The aim was to find the biaxial strain in the (110) plane at which the minimum direct gap of K2NaAlF6 (Fm-3m) reached 7.795 eV, within 0.020 eV. This was answered with r2SCAN calculations in VASP 6.6.1. These calculations used structures relaxed previously with PBEsol. Runs were possible only at the following settings: 0, +1, +2 and +3 %.

A first run at +2 % gave 7.901 eV. The value was too high. With only one run, the direction was unknown, so a second run followed at +3 %, giving 7.789 eV. The result fell within the tolerance, and no further runs were needed. Interpolating between the runs gave about +2.95 % for exactly 7.795 eV.